**Finding a target density of states near the Fermi level within crystals of the Cu3Au type that contain nickel**

Among 11 crystals of the Cu3Au type that contain nickel, I search for a density of states near the Fermi level of 0.41 states/eV per atom within 0.04 states/eV per atom, using r2SCAN in VASP 6.6.1 for one candidate after another. The table gives the known mean atomic mass of each candidate.

```
candidate,mean atomic mass (u)
Ni3Au,93.3
NiW3,152.6
MnNi3,57.8
NiCu3,62.3
ScNi3,55.3
AlNi3,50.8
Ni3Sb,74.5
Be3Ni,21.4
Ni3Si,51.0
FeNi3,58.0
Ni3Ru,69.3
```

Among crystals of the Cu3Au type that contain nickel, those with a higher mean atomic mass have mostly shown a higher density of states near the Fermi level in earlier results. I relied on this when selecting candidates.

Ni3Au comes first, and its density of states near the Fermi level is 1.37 states/eV per atom. Since the value is above the target, I choose Be3Ni, whose mean atomic mass is lower at 21.4 u. Its result is 0.30 states/eV per atom. The result is too low. I move to a higher mean atomic mass and try AlNi3 (50.8 u), which gives 0.58 states/eV per atom. The search ends here with no match. Judging by what I have computed and by the rule I followed, the mean atomic mass should lie between 21.4 u and 50.8 u. Among the candidates I have not yet tried, none lies there. Of all the crystals I did compute, Be3Ni came closest, with 0.30 states/eV per atom.